### The uniaxial stress of GaSb (wurtzite) as a function of strain along [11-20] under uniaxial stress

We search for the strain along [11-20] under uniaxial stress that brings the uniaxial stress of GaSb (wurtzite) to -1.0 GPa, with a tolerance of 0.1 GPa. Each run uses SevenNet-l3i5 in SevenNet. The choice of settings is limited to -2.4, -1.2, +1.2 and +2.4 %.

The search begins at -1.2 %, with a result of -0.5 GPa.

It is known that more stretching needs more tensile stress. The value so far is too high, so the next run uses -2.4 %, with a result of -1.0 GPa. This falls within the tolerance. The search is complete after two runs.